The density of states near the Fermi level of GeSnCS (R3m) should come to 0.164 states/eV per atom (tolerance 0.004 states/eV per atom). The pressure is varied, and each setting is calculated with r2SCAN in VASP 6.6.1. Relaxation of the structures was done separately, with PBEsol, before the runs listed here. Calculations are limited to 0, 4, 8 and 16 GPa.

The first setting tried is 0 GPa, which gives 0.249 states/eV per atom. Too high on the first run, which already used an extreme setting. The remaining choices all lie on one side. Trying 4 GPa: 0.201 states/eV per atom.

On a linear estimate the target lies at about 7.1 GPa. The closest setting that can be run is 8 GPa: 0.176 states/eV per atom. Continuing past the last setting, 16 GPa is tried and yields 0.155 states/eV per atom. Between 8 GPa and 16 GPa the result passes 0.164 states/eV per atom, yet both miss the tolerance. There is no setting in between. Best available: 16 GPa, giving 0.155 states/eV per atom. By a straight line between the two, the target would be reached at roughly 12.6 GPa.